Searching films that contain ruthenium for a chosen work function

Which of 11 films that contain ruthenium has a work function of 4.905 eV, to within 0.030 eV? We calculate the work function for one candidate at a time, using PBEsol in VASP 6.6.1. Earlier calculations provide the following values of the mean nearest-neighbour distance for the candidates.

\begin{tabular}{lrrr}
\hline
candidate & crystal structure & film & mean nearest-neighbour distance (Å) \\
\hline
Rh4Ru(110) & – & 13 Å, Ru at the surface & 2.5905 \\
TaVRu2(110) & P4/mmm & 8.3 Å & 2.5539 \\
RuSi(110) & CsCl type & 4.1 Å & 2.4555 \\
RuW2Mo(010) & – & 9 Å, Ru at the surface & 2.6176 \\
Y3Ru(100) & Pnma & 7.2 Å & 2.7890 \\
PtRuRe2Si2(100) & Pmn2\_1 & 5.9 Å & 2.4065 \\
NiRuSi(10-10) & P-62m & 11.5 Å & 2.3751 \\
RuO2(100) & rutile & 6.7 Å & 1.9070 \\
IrRuGe2(010) & Pmn2\_1 & 11.8 Å & 2.4768 \\
NiRuSi4(101) & P4/mmm & 9.5 Å & 2.3289 \\
In3Ru(001) & P4\_2/mnm & 7.2 Å & 2.6609 \\
\hline
\end{tabular}

Earlier results for films that contain ruthenium show that those with a larger mean nearest-neighbour distance mostly have a smaller work function. We use this to guide our choice. We start with RuO2(100), whose work function comes out as 5.664 eV. Since the value is too high, we look for a larger mean nearest-neighbour distance. NiRuSi4(101) has 2.3289 Å, and its result is 5.038 eV. If we draw a straight line through the last two results, the target falls at a mean nearest-neighbour distance of roughly 2.4185 Å. The closest remaining candidate is PtRuRe2Si2(100) (2.4065 Å), which gives 5.091 eV. This time the rule of thumb fails: PtRuRe2Si2(100) is further from the target than before. So mean nearest-neighbour distance is not all that counts, and we keep going. Since the value is too high, we look for a larger mean nearest-neighbour distance. RuSi(110) has 2.4555 Å, and its result is 4.890 eV. That falls within the tolerance, so the search among the crystals is complete.